## Matching a required bulk modulus within a set of crystals of space group Imm2 that contain nitrogen

The search covers 11 crystals of space group Imm2 that contain nitrogen and stops at one whose bulk modulus is 165 GPa, within 5 GPa. Calculations use PET-MAD-S 1.6 in UPET 0.3.1, one candidate per run. The table below collects the formation energy of all candidates, as obtained in earlier calculations.

| candidate | formation energy (eV/atom) |
|---|---|
| CaGe6N8 | −0.3211 |
| BaGe6N8 | −0.3880 |
| Hf2NbCN2 | −1.4978 |
| Sc2AlGaN4 | −1.4346 |
| Ga2InAsN2 | −0.2184 |
| Ti2Al2CN | −0.6813 |
| Al4GaP4N | −0.6775 |
| GaIn2As2N | −0.1303 |
| Ti3MoN2 | −1.2500 |
| Ta2NbN3 | −1.3606 |
| In5AsN4 | −0.0705 |

In crystals of space group Imm2 that contain nitrogen, the bulk modulus is mostly lower when the formation energy is higher, as earlier results show. The search uses this trend to pick candidates. The first run, for BaGe6N8, yields a bulk modulus of 123 GPa. The result is too low, so the next candidate has a lower formation energy: Ti2Al2CN, with −0.6813 eV/atom. It gives 168 GPa. This crystal meets the target of 165 GPa, found after two runs.